Goal: find, among 11 crystals that contain aluminium, a crystal whose formation energy is −1.036 eV/atom within 0.040 eV/atom. Calculations use LDA in SIESTA, one candidate at a time.

From earlier runs, the mean nearest-neighbour distance of each candidate is as follows.

```
candidate,structure,mean nearest-neighbour distance (Å)
AlGaS3,Cm,2.2911
Al3SbAs2,Cm,2.4836
TiNbAlC,P-3m1,2.3018
LiAlSe2,I-42d,2.4146
TiAlPt2,P4mm,2.5607
Al2Co,antifluorite,2.4070
Al5Sb2As2P,R3m,2.4774
AlGaIn3P5,R3m,2.4230
Al5InN6,R32,1.9032
Al2GaSb2As,P3m1,2.5459
Al3GaB2N6,Cm,1.6395
```

Among crystals that contain aluminium, a larger mean nearest-neighbour distance has mostly gone with a higher formation energy in earlier results, so the choice is made with that in mind. Starting with TiNbAlC, the result is −0.699 eV/atom. Above target, so the next pick is AlGaS3, whose mean nearest-neighbour distance, 2.2911 Å, is smaller. Result: −1.012 eV/atom. Close enough to −1.036 eV/atom. This crystal is the one, found after two runs.